## Finding the biaxial strain in the (001) plane that gives AlGaO3 (C2/m) the wanted band gap

The aim here is to find the biaxial strain in the (001) plane at which AlGaO3 (C2/m) has a band gap of 3.41 eV, within 0.01 eV. The calculations use PBEsol in VASP 6.6.1. Runs exist for -3, -2, -1 and 0 % and for no other settings.

A first calculation at 0 % comes out at 3.31 eV. At the end of the range, the first run gave a value that is too low. That leaves settings on one side only. Next is -1 %, which gives 3.41 eV. It is within the tolerance, so the search is done after two runs.